A crystal with a chosen maximum atomic spin moment among crystals of space group Pnnm

Using PBE+U in VASP 6.6.1, we calculate the maximum atomic spin moment of 10 crystals of space group Pnnm one after another until one reaches 6.81 μB within 0.10 μB.

We collect the volume per atom of the candidates, taken from earlier calculations, in the following table.

| candidate | volume per atom (Å³) |
|---|---|
| Li4MnB2O6 | 9.59 |
| MgNi2B2O6 | 9.39 |
| Sr2GdAu8Sn3 | 23.60 |
| SrEu2Cd8Sn3 | 27.32 |
| MnCr2Ge2O6 | 12.85 |
| Ca2GdIn2P4 | 24.10 |
| MnHg4B2O6 | 16.17 |
| Mn3O4F2 | 11.07 |
| Rb2Fe6O7 | 14.62 |
| Gd4Se3N2 | 23.38 |

In earlier results for crystals of space group Pnnm, the maximum atomic spin moment is mostly larger where the volume per atom is larger. This guides which candidate we examine next.

A first calculation for Ca2GdIn2P4 gives 6.94 μB.

This is too high, so we turn to a crystal with a smaller volume per atom: Gd4Se3N2, with 23.38 Å³, gives 6.87 μB.

This crystal is the one sought, and the search ends.